**Search among crystals of two elements for a specified Debye temperature**

The question addressed here is which of 16 crystals of two elements reaches a Debye temperature of 389.7 K, with a tolerance of 9.0 K. It is answered by calculating the Debye temperature with EAM in LAMMPS, candidate by candidate. The mean nearest-neighbour distance of each candidate is known from earlier calculations and is listed below.

```
candidate,structure,mean nearest-neighbour distance (Å)
CoCu,Pmmn,2.50
Fe3Pd,Cu3Au type,2.62
AgMo,R-3m,2.87
Pd5Pt3,I4/mmm,2.74
CoPt,R-3m,2.62
AlMo3,Immm,2.72
Ag5Au4,I4/mmm,2.83
CuAg,R-3m,2.74
NiAg,P3m1,2.60
AuPt3,Cu3Au type,2.84
Fe7Ni,C2/m,2.44
W2Mo5,C2/m,2.73
TiMo3,Cmmm,2.72
CoW7,Cmmm,2.71
Fe5Cu3,R-3m,2.56
Ti2W5,Fmmm,2.73
```

Earlier results for crystals of two elements show that those with a larger mean nearest-neighbour distance mostly have a lower Debye temperature. This trend guides the choice of the next candidate. The first candidate is AuPt3, whose Debye temperature comes out as 203.9 K. With the value too low, NiAg is chosen next for its smaller mean nearest-neighbour distance of 2.60 Å. The calculation returns 271.8 K. This lies below the target. With its smaller mean nearest-neighbour distance of 2.44 Å, Fe7Ni is calculated next and gives 455.1 K. From the last two results, a linear estimate suggests a mean nearest-neighbour distance of about 2.50 Å. The nearest candidate still available is CoCu, with a mean nearest-neighbour distance of 2.50 Å. It returns 386.0 K. With this result inside the tolerance, the crystal sought has been found after four runs.